A density of 8.980 g/cm³, within 0.005 g/cm³, was sought for Hf3N2O3 (Cmcm) by varying the strain along [001] under uniaxial stress. All runs were performed with PBE in VASP 6.6.1. Runs are restricted to the settings 0, +0.75, +1.5 and +2.25 %.

The calculation at 0 %, the first of the series, gave 9.020 g/cm³.

Because stretching a crystal usually lowers its density, a value that is too high indicates on which side the next setting should lie. Accordingly, +0.75 % was tried, with a result of 8.983 g/cm³.

As this falls within the tolerance, no further settings were examined.